**Selection of a crystal with a target bulk modulus from crystals that contain hafnium**

From a set of 11 crystals that contain hafnium, a crystal with a bulk modulus of 174.23 GPa, allowing a deviation of 7.00 GPa, is to be found. Each candidate is calculated individually in UPET at the PET-OMat-S level.

Below, each candidate is listed with its mean nearest-neighbour distance from earlier calculations.

| candidate | mean nearest-neighbour distance (Å) |
|---|---|
| Zr2Hf2VN5 (R-3m) | 2.23 |
| HfTi2C2N (I4mm) | 2.13 |
| Hf3Ti2NbN6 (Amm2) | 2.20 |
| ZrHfTi4V2Si8 (Cmmm) | 2.59 |
| Hf4CN3 (C2/m) | 2.27 |
| HfTiPb2N4 (Cm) | 2.06 |
| Mg2ZrHfS6 (R3) | 2.53 |
| Zr2Hf4Ni3Pt3Ge6 (Pmm2) | 2.60 |
| HfTi3CrN5 (I4mm) | 2.08 |
| Zr3HfN4 (P-6m2) | 2.29 |
| Hf2Ti2CN3 (R3m) | 2.20 |

In earlier results for crystals that contain hafnium, the bulk modulus is mostly lower when the mean nearest-neighbour distance is larger. The selection of candidates is based on this. The search starts with Hf4CN3, which gives 249.51 GPa. This result is above the target, so a crystal with a larger mean nearest-neighbour distance is taken next: Mg2ZrHfS6, whose mean nearest-neighbour distance is 2.53 Å. It gives 72.46 GPa. A smaller mean nearest-neighbour distance is sought in the next candidate because the last result lies below the target. This leads to Zr3HfN4, with 2.29 Å, which gives 234.26 GPa. The search was concluded without a match after three runs. Based on the results obtained and the rule used to guide the search, the sought crystal is expected to have a mean nearest-neighbour distance between 2.29 Å and 2.53 Å, but none of the untried candidates falls within this range. The closest result was obtained for Zr3HfN4, with 234.26 GPa.